Share of Ga replaced by B required for a target lattice parameter a in ScAlGa2N4 (P3m1)

For ScAlGa2N4 (P3m1), the share of Ga replaced by B is varied until the lattice parameter a is within 0.02 Å of 3.26 Å. The runs use MACE-MPA-0 in MACE 0.3.16. No runs can be made at settings other than 0, 16.7, 66.7, 83.3 and 100 %.

The search begins at 83.3 %, which gives 2.99 Å. The result lies below the target. With only one run the trend is unknown, so 100 % is tried next and gives 2.93 Å.

The last step went the wrong way, so the next run is at 16.7 %, on the other side. It gives 3.20 Å. Since the last step fell short of the target, the next setting is 0 %. The result is 3.25 Å. This meets the target within the tolerance. The search ends after four runs.